This search looks for the strain along [100] under uniaxial stress that brings the volume per atom of CaCoO2 (P4/mmm) to 11.80 Å³ within 0.01 Å³. All runs use PBE in VASP 6.6.1. At present, the calculations can be carried out at -2, -1, 0, +1 and +2 % only.

The search begins at −2 %, which gives 11.66 Å³. Our value at this stage is too low, and stretching a crystal usually gives it more volume. The next setting is therefore −1 %, with a result of 11.69 Å³.

From the last two runs, a straight line puts the target at about +2.7 %. Closest to that is +2 %, with a result of 11.80 Å³. This lies within the tolerance, so the search ends here.